## Selecting a crystal by electron affinity from films that contain zinc

We search 12 films that contain zinc for an electron affinity of 3.06 eV, within 0.04 eV, running HSE06 in VASP 6.6.1 on a single candidate at each step. The crystal structures come from a prior relaxation with PBE.

Earlier calculations give the band gap of each candidate, as listed below.

| candidate | crystal structure | film | band gap (eV) |
|---|---|---|---|
| Zn2CdS3(100) | I-4m2 | 7.9 Å | 3.04 |
| ZnSiN2(010) | Pna2_1 | 9.5 Å | 3.79 |
| ZnSnSb2(110) | I-42d | 4.5 Å | 1.05 |
| Zn2Si2BiAsP2(11-20) | – | 8 Å, Bi at the surface | 0.20 |
| ZnCdO2(11-20) | R3m | 6.9 Å | 2.20 |
| ZnBeO2(11-20) | P3m1 | 8.9 Å | 4.08 |
| CdZnS2(10-10) | P6_3mc | 3.5 Å | 3.14 |
| MgZn2CdO4(11-20) | P3m1 | 8.4 Å | 2.72 |
| ZnCdHgSe3(11-20) | P3m1 | 6.4 Å | 2.07 |
| Zn3Se2S(110) | – | 12 Å, S at the surface | 2.66 |
| MgZnCdO3(001) | – | 9 Å, Cd at the surface | 1.45 |
| MgZn2O3(110) | Cmc2_1 | 9.7 Å | 3.47 |

Earlier results for films that contain zinc show that those with a larger band gap mostly have a smaller electron affinity. This guides the choice of the next candidate.

The search begins with Zn3Se2S(110). Its electron affinity comes out at 3.71 eV.

The result lies above the target. We move to a larger band gap and take ZnBeO2(11-20) (4.08 eV), which yields 3.03 eV.

With this result, the crystal matches the target, and the search finishes.